Selecting from crystals of three elements by shear modulus

Which of 11 crystals of three elements has a shear modulus of 27.47 GPa, to within 5.00 GPa? To answer this, the shear modulus is calculated for one candidate at a time, with PBE in GPAW.

For each candidate, the mean nearest-neighbour distance is already known from previous calculations. These values are collected below.

```
candidate                  mean nearest-neighbour distance (Å)
Li3NbS4 (P-43m)                                          2.379
RbKTe (half-Heusler)                                     3.648
SrTiO3 (cubic perovskite)                                2.135
GeSiO3 (cubic perovskite)                                1.958
ZrTiN2 (P4/mmm)                                          2.215
Ca3AsN (Pm-3m)                                           2.583
TiNbGe4 (F222)                                           2.650
YSc2N3 (P-3m1)                                           2.305
Cs5RbCl6 (P2/m)                                          3.573
CdPb3Se4 (Pm-3m)                                         3.052
Ga3As2P (P3m1)                                           2.446
```

For crystals of three elements, previous results indicate that the shear modulus is mostly lower where the mean nearest-neighbour distance is larger. The search makes use of this when choosing the next crystal.

First, Cs5RbCl6 is calculated, giving 7.89 GPa.

As the result lies below the target, the next choice is CdPb3Se4, with a smaller mean nearest-neighbour distance of 3.052 Å. It gives 25.59 GPa.

Since this agrees with 27.47 GPa, the crystal sought has been found, after two runs.